The question here is at which share of In replaced by Ga the elastic constant C33 of AlIn3O6 (R3) comes to 287.2 GPa, to within 5.0 GPa. Calculations with MACE-MPA-0 in MACE 0.3.16 are used to find it. Only the following settings can be computed: 0, 33.3, 66.7 and 100 %.

At 100 %, the first calculation yields 334.9 GPa.

Too high at the first, end-of-range setting. That leaves settings on one side only. The next, 33.3 %, gives 241.4 GPa.

Fitting a straight line to the last two points, we expect the target at roughly 66 %. The closest available choice, 66.7 %, yields 285.4 GPa.

This is within the tolerance, so the search ends here.